## Picking one of the crystals that contain tungsten by its mean nearest-neighbour distance

We have 11 crystals that contain tungsten. We want one with a mean nearest-neighbour distance of 2.08 Å, give or take 0.03 Å. Each candidate is calculated in turn with PBE in SIESTA.

Each candidate's mean atomic mass is known in advance, as follows:

```json
[
  {"candidate": "Cr2WMoN4", "structure": "P3m1", "mean atomic mass (u)": 55},
  {"candidate": "WMo2", "structure": "Fmmm", "mean atomic mass (u)": 125},
  {"candidate": "NbNiWSi6", "structure": "I4mm", "mean atomic mass (u)": 56},
  {"candidate": "HfTiW2O8", "structure": "Cmmm", "mean atomic mass (u)": 60},
  {"candidate": "NbWO4", "structure": "P2_1/c", "mean atomic mass (u)": 57},
  {"candidate": "NbWCN", "structure": "Pmm2", "mean atomic mass (u)": 76},
  {"candidate": "WMo3", "structure": "Fm-3m", "mean atomic mass (u)": 118},
  {"candidate": "TaNbWP3", "structure": "Amm2", "mean atomic mass (u)": 92},
  {"candidate": "NbW2Si6", "structure": "Fmmm", "mean atomic mass (u)": 70},
  {"candidate": "NbWMo", "structure": "Fmm2", "mean atomic mass (u)": 124},
  {"candidate": "Li6WSiTe8", "structure": "P-42m", "mean atomic mass (u)": 80}
]
```

Earlier results for crystals that contain tungsten show a trend. Those with a higher mean atomic mass mostly have a larger mean nearest-neighbour distance. We use this to guide the choice. We calculate NbW2Si6 first. Its mean nearest-neighbour distance is 2.64 Å. We are above the target. We pick a crystal with a lower mean atomic mass. That is NbNiWSi6, with 56 u, and it gives 2.48 Å. The result is too high. Cr2WMoN4 has a lower mean atomic mass, namely 55 u. It comes out at 2.09 Å. The target was 2.08 Å. This crystal meets it, so the search stops here.